Among 11 crystals of space group F222 that contain silicon, we look for a minimum optical phonon frequency of 158 cm⁻¹ within 3 cm⁻¹, running PBEsol calculations in the unnamed code for one candidate at a time.

Earlier calculations give the mean nearest-neighbour distance for each candidate, as the table lists.

| candidate | mean nearest-neighbour distance (Å) |
|---|---|
| MoSiGe | 2.58 |
| TiNbSi4 | 2.53 |
| HfTiSi2Ge2 | 2.62 |
| ZrTiSi2Ge2 | 2.63 |
| ScVSi4 | 2.54 |
| TiNbSi2Ge2 | 2.57 |
| WSiGe | 2.62 |
| TiVSi4 | 2.48 |
| HfTiSi4 | 2.57 |
| TiVSi2Ge2 | 2.53 |
| TiWSi4 | 2.50 |

Earlier results for crystals of space group F222 that contain silicon show that those with a larger mean nearest-neighbour distance mostly have a lower minimum optical phonon frequency, and this guides the choice.

The search begins with WSiGe. Its minimum optical phonon frequency is 113 cm⁻¹.

The result is too low, so we move to a crystal with a smaller mean nearest-neighbour distance: ScVSi4, with 2.54 Å. It gives 158 cm⁻¹.

This is the crystal in question, and the search ends after two runs.